### Which of the crystals of space group I-4m2 that contain selenium meets a target minimum optical phonon frequency

Which of 13 crystals of space group I-4m2 that contain selenium has a minimum optical phonon frequency of 49.54 cm⁻¹, within 2.00 cm⁻¹? The minimum optical phonon frequency is calculated with PBEsol in the unnamed plane-wave code, one candidate at a time. Earlier calculations give the bulk modulus of each candidate:

```
candidate	bulk modulus (GPa)
In2CuAsSe2	60.10
In2CuPSe2	64.14
Al2CuPSe2	78.04
Ga2CuPSe2	75.44
Cd3Hg2SeS4	59.02
Cd5TeSe2S2	52.94
MgHg4Se5	50.32
LiIn2BiSe2	32.32
Al2CuAsSe2	72.90
Hg5Se2S3	56.57
Mg3Te2Se	39.46
In2AgBiSe2	45.79
Mg2Zn2CdSe5	54.60
```

Within crystals of space group I-4m2 that contain selenium, earlier results indicate that the minimum optical phonon frequency is mostly higher where the bulk modulus is higher. This guides which candidate comes next.

The search starts with Mg2Zn2CdSe5, which gives 40.40 cm⁻¹. Since the result lies below the target, In2CuAsSe2 comes next, with a higher bulk modulus of 60.10 GPa. Its value is 42.08 cm⁻¹. A higher bulk modulus should raise the result, so In2CuPSe2 (64.14 GPa) follows and gives 48.77 cm⁻¹. That matches the target of 49.54 cm⁻¹, so this is the crystal sought. The search ends after three runs.